Which of the 11 crystals of 5 elements has a band gap of 0.933 eV? A result within 0.200 eV is accepted, and the band gap is obtained for each candidate separately from PBE calculations in VASP. Earlier calculations provide the formation energy for every candidate, as given in the following table.

```
candidate       structure  formation energy (eV/atom)
Sr4MgZnB4O12         C2/m                       -2.68
NaSc3HgSbAs3          R3m                       -0.47
Ba2Sr2RuMoO8         Amm2                       -2.32
Zn3Cd3Te2Se2S2         Pm                       -0.58
Ba4ZrHfTi2O12        Amm2                       -3.21
AlGa2SbAs2N2         P3m1                       -0.05
Al4Ga2SbAs4P         C222                       -0.39
Sc3ZrHf2FeTe2        Amm2                       -0.56
RbMg2BO3F2            R32                       -2.81
CsRbCdSnI6             Pm                       -1.06
ZrHfNbCN2          P4/mmm                       -1.30
```

Earlier results for crystals of 5 elements show that those with a higher formation energy mostly have a smaller band gap. This is used to guide the choice of the next candidate.

A first calculation is made for RbMg2BO3F2, giving 4.402 eV.

The value lies above the target. A candidate with a higher formation energy is therefore needed, and NaSc3HgSbAs3, with -0.47 eV/atom, is calculated, giving 0.228 eV.

Drawing a straight line through the two most recent results places the target near a formation energy of -0.87 eV/atom. The candidate closest to this is CsRbCdSnI6 (-1.06 eV/atom), which yields 0.855 eV.

This crystal is therefore the one sought, and the search is ended.